What biaxial strain in the (0001) plane puts the density of TiSiC2 (P3m1) at 3.548 g/cm³? Within 0.007 g/cm³ is good enough. We try settings one by one with PET-OMAD-S in UPET. We can't pick any setting we like. We can run at -0.8, 0, +0.8 and +1.6 %, and only there.

We start at -0.8 %. That gives 3.608 g/cm³. Right now we are too high. Here is the physics: stretching a crystal usually lowers its density. That points to +0.8 %. The result is 3.534 g/cm³. Between -0.8 % and +0.8 % the value crosses the target. So 0 % is next. It comes out at 3.570 g/cm³. Look at 0 % and +0.8 %. They are next to each other, and 3.548 g/cm³ lies between their results. But neither is within the tolerance. +0.8 % is closer, with 3.534 g/cm³. If we join the two results with a straight line, we reach 3.548 g/cm³ at roughly +0.49 %.